The target is a density of 7.73 g/cm³ for NbReSe2S2 (R3m), with a tolerance of 0.02 g/cm³. The setting varied is the pressure. Each run uses PBE+D3(BJ) in VASP. Calculations could be carried out at 0, 1, 2 and 3 GPa and at no other settings.

The starting point is 1 GPa. It gives 7.60 g/cm³. The value obtained so far is too low. Since pressure raises the density, the search moves to 2 GPa. This run gives 7.72 g/cm³. The result falls within the tolerance. In total, the search took two runs.